Which of 11 crystals of three elements has an elastic constant C12 of 66 GPa, within 3 GPa? The elastic constant C12 is calculated for one candidate at a time with PBE+D3(BJ) in SIESTA.

For each candidate, the table lists the volume per atom obtained in earlier calculations.

```
candidate  structure  volume per atom (Å³)
InAgO2          R-3m                 15.23
Li2SnF6        P-31m                 10.94
LiAgCl2         R-3m                 18.76
Na6BiSb        P-6m2                 28.82
Mg2BiCl          R3m                 26.18
CaZn3O4        P-43m                 13.21
InCuO2          R-3m                 14.15
MgSiN2           R3m                 10.92
Cs3BrCl2       P-6m2                 43.63
Mg3Ag2Te4      P-43m                 30.85
Mg2PCl           R3m                 24.96
```

Earlier results for crystals of three elements show that those with a larger volume per atom mostly have a lower elastic constant C12. This guides the choice of the next candidate. The first run is for Cs3BrCl2 and gives 12 GPa. The result lies below the target, which points to a smaller volume per atom. The next candidate is Mg2BiCl, with 26.18 Å³, and it gives 37 GPa. Since the value is too low, the next crystal should have a smaller volume per atom. The choice is InAgO2, at 15.23 Å³, and it yields 64 GPa. The result matches the target of 66 GPa within the tolerance, and this crystal is the one sought. The search ends after three runs.